This section locates, by PET-OMAD-S calculations in UPET, the strain along [0001] under uniaxial stress for which the mean nearest-neighbour distance of Li3Ag3AsP (P3m1) equals 2.5819 Å within 0.0010 Å. Calculations are available only at -0.5, 0, +0.5 and +1 %.

We begin at +0.5 %, which gives 2.5794 Å.

It is known that stretching a crystal usually moves its atoms apart. As the result was too low, the search moved to +1 % and obtained 2.5858 Å.

Neither +0.5 % nor +1 % reaches 2.5819 Å within the tolerance, although the two neighbouring settings bracket it. A linear fit through both results gives about +0.70 %. The best available setting is +0.5 %, with 2.5794 Å.